**Screening crystals that contain niobium for a target transverse speed of sound**

The target is a transverse speed of sound of 3.4 km/s within 0.1 km/s. Candidates are 9 crystals that contain niobium, calculated successively with PBEsol in VASP 6.6.1.

Earlier calculations give the mean nearest-neighbour distance of each candidate:

| candidate | structure | mean nearest-neighbour distance (Å) |
|---|---|---|
| Zr2NbCN2 | P3m1 | 2.2455 |
| NbSiC2 | P3m1 | 1.9618 |
| Li2NbVO6 | R-3 | 1.9058 |
| NbCoRu2 | P4/mmm | 2.6658 |
| Sr2ScNbO6 | Amm2 | 2.0924 |
| Lu2TaNbSi4O16 | P-4m2 | 1.7138 |
| Nb6SnSb | Pm-3 | 2.6796 |
| Zr2NbB6 | R-3m | 2.0287 |
| TaNbC2 | Imm2 | 2.2564 |

Among crystals that contain niobium, a larger mean nearest-neighbour distance has mostly gone with a lower transverse speed of sound in earlier results, and this guides the search.

1. First, Sr2ScNbO6 is calculated: 3.7 km/s.
2. Too high. A larger mean nearest-neighbour distance is needed, so Zr2NbCN2 (mean nearest-neighbour distance 2.2455 Å) is calculated, giving 4.8 km/s.
3. Contrary to the rule of thumb, Zr2NbCN2 moved the result away from the target. The mean nearest-neighbour distance alone does not decide, and the search goes on. To lower the result, the next candidate has a larger mean nearest-neighbour distance: Nb6SnSb at 2.6796 Å, yielding 2.7 km/s.
4. This is too low, so a crystal with a smaller mean nearest-neighbour distance follows: TaNbC2 (2.2564 Å), giving 3.4 km/s.

The search stops here: this is the crystal sought.